# Looking through crystals that contain aluminium for a given effective hole mass

We're looking among 11 crystals that contain aluminium for one with an effective hole mass of 0.171 mₑ, give or take 0.020 mₑ. Each candidate is calculated with optB86b-vdW in VASP, one after the other.

So before starting, here is the minimum direct gap of each candidate, as found in earlier calculations.

```
candidate	minimum direct gap (eV)
AlBN2 (P3m1)	5.0
AlIn2N3 (I-4m2)	0.5
YAlO3 (cubic perovskite)	3.5
AlB2N3 (I-4m2)	3.6
InAlN2 (P3m1)	0.9
AlBPN (P-6m2)	0.8
Al6SbAs3P2 (P3m1)	0.5
Al4TeSeS2 (P3m1)	1.1
ScAlN2 (P4/mmm)	0.7
Al3Ga3WO12 (R3)	3.1
Al2TeSe (R3m)	1.2
```

We can lean on what is known for crystals that contain aluminium. There, those with a larger minimum direct gap have mostly shown a larger effective hole mass, and this guides the choice.

We start with AlB2N3, and its effective hole mass comes out at 0.803 mₑ.

Since that's too high, we look for a smaller minimum direct gap. For Al2TeSe the minimum direct gap is 1.2 eV, and the result is 0.348 mₑ.

We're over the target, so the next candidate should have a smaller minimum direct gap. AlBPN has 0.8 eV, and it comes out at 0.231 mₑ.

The result is above the target, so we pick a crystal with a smaller minimum direct gap, namely ScAlN2 at 0.7 eV, and get 0.288 mₑ.

Against what the rule of thumb suggests, ScAlN2 takes us further from the target, which shows the minimum direct gap isn't the whole story. We're over the target, so the next candidate should have a smaller minimum direct gap. AlIn2N3 has 0.5 eV, and it comes out at 0.184 mₑ.

This is close enough to the target of 0.171 mₑ, so the search can stop with this crystal.